Effect of biaxial strain in the (0001) plane on the volume per atom of AlGaBi2 (P3m1)

Target: a volume per atom of 32.266 Å³ for AlGaBi2 (P3m1), within 0.070 Å³. Setting varied: biaxial strain in the (0001) plane. Method: PET-OMAD-S in UPET 0.3.1. Only the settings 0, +1, +2 and +3 % can be used here, so any value in between has to be judged from these runs.

Starting at 0 %, we obtain 31.842 Å³. At this point the result is too low. It is known that stretching a crystal usually gives it more volume. Following that, the next run uses +1 %, and the value there is 32.311 Å³. This is acceptably close to the target of 32.266 Å³, so the search is complete.